**Tuning the work function of Al (fcc) by thickness of a film with (001) faces**

The aim is to find the thickness of a film with (001) faces at which the work function of Al (fcc) reaches 4.35 eV, within 0.01 eV. Calculations with LDA in VASP answer this. The set of possible settings was limited to 6, 10, 14.1 and 18.1 Å.

A first calculation at 10 Å returns 4.48 eV. This is too high. One run does not show which direction to go, so a second run is made at 6 Å. It gives 4.49 eV.

The direction of the last step was wrong. A run at 14.1 Å, on the other side, yields 4.35 eV. This is close enough to the target value of 4.35 eV. The search therefore ends.